Sought is the one among 8 films with (110) faces whose electron affinity equals 4.027 eV within 0.060 eV. Each candidate is calculated in turn with RPBE+D3 using GPAW. Before these calculations, all structures had been relaxed with PBEsol. For each candidate, earlier calculations provide the band gap:

```
candidate,crystal structure,film,band gap (eV)
BaTe(110),rock salt,19.7 Å,1.347
InP(110),–,"8 Å, P at the surface",1.397
SiO2(110),I-42d,7.1 Å,4.202
In2SbP(110),–,"8 Å, Sb at the surface",0.574
AlSb(110),zinc blende,4.4 Å,1.415
MgO(110),rock salt,13.4 Å,2.171
Rb3I2Br(110),P4/mmm,12.1 Å,3.484
InAs(110),zinc blende,10.8 Å,0.752
```

Earlier results for films with (110) faces show that those with a larger band gap mostly have a smaller electron affinity. This guides the choice of candidates.

The search begins with InP(110), which gives 3.764 eV.

Too low. Moving to a smaller band gap, the next choice is InAs(110) (0.752 eV), which yields 4.019 eV.

With this crystal found, the search is complete after two runs.